### Biaxial strain in the (11-20) plane as a means of setting the volume per atom of CoNiPd (P3m1)

This study seeks the biaxial strain in the (11-20) plane that brings the volume per atom of CoNiPd (P3m1) to 12.572 Å³, within 0.040 Å³, by means of MACE-MPA-0 calculations with MACE. Calculations could be carried out only at -3, -1.5, 0, +1.5 and +3 %.

The first run, at −3 %, gives 12.270 Å³. The current value is too low. As stretching a crystal usually gives it more volume, the appropriate next setting is 0 %, for which the calculation returned 12.672 Å³. The results at −3 % and 0 % bracket the target. A run at the intermediate setting −1.5 % gives 12.453 Å³. With the target of 12.572 Å³ falling between the results for −1.5 % and 0 %, and no further setting available between them, the search ends without a result inside the tolerance. The nearest value, 12.672 Å³, is obtained for 0 %. By linear interpolation, the target would correspond to approximately −0.7 %.